Which of 14 crystals of four elements has a Debye temperature of 370.9 K, to within 10.0 K? We calculate the Debye temperature for one candidate at a time, using MACE-MPA-0+D3(BJ) in MACE. Before any calculation, the mean atomic mass of all candidates is known. It is listed below.

```
candidate            mean atomic mass (u)
Ba2SnPbO6 (Fm-3m)                      70
MgZn3Hg2O6 (C2)                        60
ZnCdP2O7 (C2)                          32
Sc3SbTe4Se2 (Pm)                       92
Al2Ga2Sb3P (Pm)                        74
Li2TaSbO6 (R3)                         41
GaInAsN (Cm)                           68
HfSi2GeO8 (P2/m)                       36
GaIn3Sb2As2 (P-4m2)                   101
ZnCdHgTe3 (Cm)                        127
AlIn2AsP2 (P3m1)                       66
Cs2Sn2I3Br3 (Pmmm)                    112
YInCO (P6_3mc)                         58
Mg3Zn2CdTe6 (P3m1)                     90
```

For crystals of four elements, earlier results indicate that mean atomic mass and Debye temperature mostly run against each other. A higher mean atomic mass tends to mean a smaller value of Debye temperature, and we let this steer the search. Beginning with Sc3SbTe4Se2, we find 209.2 K. The value lies below the target, so the next candidate should have a lower mean atomic mass. We take AlIn2AsP2, with 66 u, and obtain 297.4 K. From a linear estimate through the last two results, the target should lie at a mean atomic mass near 44 u. Of the candidates still open, Li2TaSbO6 at 41 u is nearest. It gives 374.9 K. With this result the search ends, since the crystal matches the target of 370.9 K.